# Locating a desired longitudinal speed of sound among crystals of space group R3m that contain nitrogen

Here the aim was a longitudinal speed of sound of 7.7 km/s, within 0.1 km/s, among 16 crystals of space group R3m that contain nitrogen. Each candidate was calculated in turn at the SevenNet-0 level in SevenNet.

Values of the mean nearest-neighbour distance from earlier calculations are available for all candidates and are collected in the table below.

```
candidate   mean nearest-neighbour distance (Å)
TiNb3CN3                                 2.1806
ZnSiN2                                   1.7971
Ga5SbP2N2                                2.1704
Al5SbP2N2                                2.1074
TiMoCN                                   2.1242
Al4InN5                                  1.9178
ZrVCN                                    2.1474
SiGe4SnN8                                1.9213
Ge2SnN4                                  2.0042
Hf4TiCN4                                 2.2252
Hf2Ti2MoN5                               2.1751
ZrHf2CN                                  2.2293
Ga4InN5                                  1.9731
Sc3GaInN5                                2.2350
Zr2Hf2NbN5                               2.2457
AlB4N5                                   1.5681
```

The choice of the next candidate was based on earlier results for crystals of space group R3m that contain nitrogen, in which a larger mean nearest-neighbour distance mostly accompanies a lower longitudinal speed of sound.

With TiMoCN as the first candidate, the longitudinal speed of sound is 6.9 km/s. With the value below the target, we turned to Ge2SnN4, whose mean nearest-neighbour distance is smaller at 2.0042 Å, giving 6.7 km/s. The result for Ge2SnN4 moved away from the target, contrary to the rule of thumb, so the mean nearest-neighbour distance is evidently not the only factor. The search continues. Being too low, the value calls for a smaller mean nearest-neighbour distance. For Al4InN5, with 1.9178 Å, the result is 8.5 km/s. Following the linear estimate of about 1.9562 Å for the mean nearest-neighbour distance, the next candidate was Ga4InN5 (1.9731 Å), which yields 6.5 km/s. From the last two results, a straight line meets the target at a mean nearest-neighbour distance of roughly 1.9399 Å. Among those left, SiGe4SnN8 is nearest with 1.9213 Å, and its result is 7.7 km/s. The search among crystals stopped here, with the sought crystal identified after five runs.